We seek, among 11 crystals of space group R3 that contain oxygen, one whose band gap is 3.813 eV within 0.070 eV, calculating the band gap of one candidate at a time with vdW-DF-cx in VASP. Structures: relaxed with PBE before these calculations. The mean atomic mass of each candidate is already known:

| candidate | mean atomic mass (u) |
|---|---|
| Na2TaNbO6 | 42 |
| Mg2HfGeO6 | 40 |
| Mg2ZrGeO6 | 31 |
| Mg2SiGeO6 | 25 |
| AlGaIn2O6 | 42 |
| Mg2TiGeO6 | 27 |
| NaLiTaNbO6 | 40 |
| Sc2AlGaO6 | 28 |
| Li2TaNbO6 | 38 |
| Mg2GeSnO6 | 34 |
| MgTi2ZnO6 | 28 |

In earlier results for crystals of space group R3 that contain oxygen, the band gap is mostly smaller where the mean atomic mass is higher. This is used to select among the candidates.

First candidate: Na2TaNbO6, with a band gap of 2.644 eV.

Below the target, so the choice moves to a lower mean atomic mass. Mg2ZrGeO6 (31 u) gives 3.841 eV.

The result matches the target 3.813 eV, so this is the crystal looked for. The search stops after two runs.